What pressure brings the band gap of CsCl (CsCl type) to 7.533 eV, within 0.030 eV? This was settled by calculations with G0W0@PBE, using ABINIT. Structural relaxation had been carried out beforehand with PBEsol. No runs can be made at settings other than 0, 1.5, 3, 4.5 and 6 GPa.

A first run was made at 1.5 GPa and gave 7.731 eV. Too high a value was obtained, and one run does not show which way to go. A second run at 3 GPa gave 7.538 eV. With this result the target of 7.533 eV is reached within the tolerance, and the search was ended after two runs.